Determination of the pressure that gives Zr2Ni (I4/mcm) a prescribed basal-plane product of resistivity and mean free path

The aim is to establish the pressure for which the basal-plane product of resistivity and mean free path of Zr2Ni (I4/mcm) lies within 0.06 ×10⁻¹⁶ Ω m² of 12.48 ×10⁻¹⁶ Ω m². To this end, runs at several settings were made with r2SCAN in the unnamed code. Only the settings 0, 1.5, 3 and 6 GPa are accessible to calculation.

Starting at 0 GPa, one obtains 13.35 ×10⁻¹⁶ Ω m². The first run used a setting at one end of the available range, and its result was too high. Only settings on one side therefore remain, and the next run uses 1.5 GPa, which gives 12.91 ×10⁻¹⁶ Ω m². A straight line through the last two runs reaches the target at about 3.0 GPa. The nearest available setting is 3 GPa, which gives 12.52 ×10⁻¹⁶ Ω m². The result is thus close enough to the target, and the search is complete after three runs.